The question is which of 12 crystals that contain gallium has an effective hole mass within 0.05 mₑ of 0.34 mₑ. Calculations with LDA in GPAW are made for one candidate after another. Earlier calculations provide the minimum direct gap of the candidates. The following table summarises them.

| candidate | minimum direct gap (eV) |
|---|---|
| Ga3InP4 (I-42m) | 1.32 |
| AlGaSbAs (P3m1) | 0.33 |
| AlGaIn2O6 (P-6m2) | 2.24 |
| Ga2HgS4 (I-4) | 1.60 |
| Al2GaInN4 (P-42m) | 2.07 |
| GaBAsN (P-6m2) | 0.77 |
| AlGa2AsP2 (I-4m2) | 1.37 |
| Al2GaAs3 (P3m1) | 1.12 |
| GaBP2 (P-6m2) | 0.84 |
| AlGa3O6 (R3) | 3.57 |
| Al2GaAs2P (I-4m2) | 1.36 |
| ScAlGaN3 (P3m1) | 2.02 |

Among crystals that contain gallium, a larger minimum direct gap mostly goes with a larger effective hole mass, as earlier results show. The search uses this to choose the next candidate. Ga3InP4 is calculated first. The result is 0.20 mₑ. Being below the target, this calls for a candidate with a larger minimum direct gap. Ga2HgS4, at 1.60 eV, gives 0.35 mₑ. The target was 0.34 mₑ, and this result lies within the tolerance. This crystal is therefore the one that was sought.